**Biaxial strain in the plane normal to [001] and the shortest interatomic distance of HgI2 (2H-MoS2 type)**

r2SCAN+rVV10 calculations in the unnamed code locate the biaxial strain in the plane normal to [001] that gives HgI2 (2H-MoS2 type) a shortest interatomic distance of 3.055 Å, within 0.002 Å. We can run calculations only at -1.14, -0.82, 0, +3.37 and +3.47 %.

We start at 0 % and obtain 3.064 Å. The current result is too high, and stretching a crystal usually moves its atoms apart. The search therefore tries -1.14 % next and obtains 3.050 Å. A linear estimate from the last two results points to roughly -0.73 %, so the next run goes to -0.82 %, the closest available setting, and returns 3.054 Å. This lies within the tolerance around the target of 3.055 Å, so the search stops after three runs.